**Finding the biaxial strain in the (001) plane that gives Na3SbSe4 (I-43m) a chosen band gap**

At which biaxial strain in the (001) plane does the band gap of Na3SbSe4 (I-43m) reach 1.637 eV, within 0.004 eV? This section answers the question with HSE03 calculations in VASP. The crystal structures were relaxed beforehand with PBEsol, a different method from the one used for these calculations. You may choose only among -1, 0, +1 and +2 %, since no other settings can be run.

At 0 %, the first run gives a value of 1.627 eV.

That is too low. To find out which way to move, a second run at +2 % is needed. It gives 1.653 eV.

A straight line through the last two runs reaches the target at about +0.8 %. The nearest available setting is +1 %, which gives 1.638 eV.

This is within the tolerance, so the search ends after three runs.